For TiSnPb2O6 (P4/mmm), we seek the pressure that brings the mean nearest-neighbour distance to 2.1302 Å, allowing a deviation of 0.0020 Å. The values come from UPET calculations with PET-MAD-S 1.6+D3(BJ). Calculations are available at 0, 3, 6 and 12 GPa and at no other settings.

The search opens with a run at 3 GPa, which gives 2.1189 Å.

With the current result too low, the next step follows from the fact that pressure usually brings the atoms closer together. That step is 0 GPa, and its value is 2.1297 Å.

That is close enough to the target of 2.1302 Å, so no further run is needed.